To find out which number of layers gives AlHO2 (Cmc2_1) a minimum direct gap of 5.17 eV, within 0.01 eV, we carry out a series of r2SCAN+D3(BJ) calculations in VASP. Calculations are available only at the following settings: 1, 2, 3 and 5 layers.

At 3 layers, the first run gives 5.20 eV. This is too high, and from one run alone we cannot tell which way to go. A second run at 2 layers gives 5.17 eV. With that, the target is met within the tolerance, and the search ends.